**A worked search: electron affinity across films that contain lead**

Which of 10 films that contain lead has an electron affinity of 4.0 eV, to within 0.1 eV? We calculate the electron affinity for one candidate at a time, using PBE in PySCF.

Earlier calculations provide the following values of the band gap for the candidates.

\begin{tabular}{lrrr}
\hline
candidate & crystal structure & film & band gap (eV) \\
\hline
Pb2TeSe(11-20) & R-3m & 9.0 Å & 1.0 \\
PbSe(110) & rock salt & 4.4 Å & 1.5 \\
Pb3Te2Se(11-20) & P-3m1 & 9.1 Å & 0.9 \\
SnPb2S3(010) & P2\_1/m & 8.4 Å & 1.4 \\
Pb5SeS4(100) & C2/m & 12.3 Å & 1.0 \\
Pb2SeS(11-20) & R-3m & 4.3 Å & 1.6 \\
SiGe2Pb(11-20) & R3m & 4.2 Å & 0.4 \\
SnPb4Se5(100) & I4/mmm & 4.4 Å & 1.4 \\
SnPbTeS(11-20) & R3m & 6.6 Å & 0.5 \\
PbS(001) & rock salt & 15.1 Å & 0.8 \\
\hline
\end{tabular}

Among films that contain lead, a larger band gap has mostly gone with a smaller electron affinity in earlier results, and this helps us decide what to try next. The first candidate is Pb5SeS4(100). Its electron affinity comes out as 3.7 eV. The result is below the target, so the next candidate should have a smaller band gap. We choose PbS(001), with 0.8 eV, and get 3.6 eV. Against the rule of thumb, PbS(001) takes us further from the target. This shows that band gap is not the only thing that matters, but we continue. Since the value is too low, we look for a smaller band gap. SiGe2Pb(11-20) has 0.4 eV, and its result is 4.4 eV. Using a linear estimate from the last two results, the target should lie at a band gap of about 0.6 eV. The nearest candidate left is SnPbTeS(11-20), at 0.5 eV, which gives 4.0 eV. This is within the tolerance, so this crystal is the one we were looking for.